### Search over biaxial strain in the (001) plane for a target in-plane stress in NaIO4 (I4_1/a)

The question addressed here is what biaxial strain in the (001) plane gives NaIO4 (I4_1/a) an in-plane stress of −0.26 GPa, within 0.05 GPa. It is answered by a sequence of PET-OMAD-S calculations in UPET. Calculations are available only at the following settings: -1, -0.5, +0.5 and +1 %.

The search begins at +1 %, where the result is 0.48 GPa.

So far the result is too high. It is known that more stretching needs more tensile stress. The search therefore moves to +0.5 %, which yields 0.25 GPa.

A straight line through the last two runs reaches the target at about −0.61 %. The nearest available setting is −0.5 %, which gives −0.29 GPa.

The deviation from the target is within the tolerance, and the search stops here.